Problem: which of 12 films that contain strontium has a surface energy of 0.668 J/m², within 0.020 J/m²? I calculate the surface energy with r2SCAN in VASP 6.6.1, one candidate at a time.

Earlier calculations give the mean nearest-neighbour distance of each candidate, as listed below.

| candidate | crystal structure | film | mean nearest-neighbour distance (Å) |
|---|---|---|---|
| SrCd(110) | CsCl type | 11.2 Å | 3.372 |
| SrZn2P2(11-20) | P-3m1 | 6.1 Å | 2.508 |
| SrZrO3(001) | Pnma | 5.8 Å | 2.089 |
| Sr3As4(010) | Fdd2 | 8.9 Å | 2.768 |
| SrCuSb(11-20) | P6_3/mmc | 4.5 Å | 2.679 |
| SrGe2(11-20) | CdI2 type | 4.1 Å | 2.727 |
| SrHfB2C2(11-20) | P-3m1 | 4.4 Å | 1.960 |
| SrPd2Ge2(100) | I4/mmm | 6.5 Å | 2.623 |
| SrCaTi2O6(100) | I-42m | 5.4 Å | 1.955 |
| SrAuSi3(100) | I4mm | 8.8 Å | 2.602 |
| SrCa3(111) | Cu3Au type | 6.4 Å | 3.859 |
| BaSrO2(11-20) | P-6m2 | 9.1 Å | 2.489 |

In earlier results for films that contain strontium, the surface energy is mostly lower when the mean nearest-neighbour distance is larger. This tells me which candidate to try.

First I calculate SrHfB2C2(11-20): 1.129 J/m². Too high. I move to a larger mean nearest-neighbour distance and choose Sr3As4(010) (2.768 Å), which gives 0.551 J/m². The straight line through the last two results crosses the target at a mean nearest-neighbour distance of about 2.604 Å. I therefore calculate SrAuSi3(100) (2.602 Å), which gives 0.747 J/m². A straight line through the last two results puts the target at a mean nearest-neighbour distance of about 2.669 Å. Of the crystals left, SrCuSb(11-20) comes nearest (2.679 Å), and it gives 0.788 J/m². Contrary to the rule of thumb, SrCuSb(11-20) brings me further from the target. I note that the mean nearest-neighbour distance is not all that counts and carry on. To bring the value down I need a larger mean nearest-neighbour distance, so I calculate SrGe2(11-20) (2.727 Å) and find 0.673 J/m². This crystal is the answer, and I need no further candidates.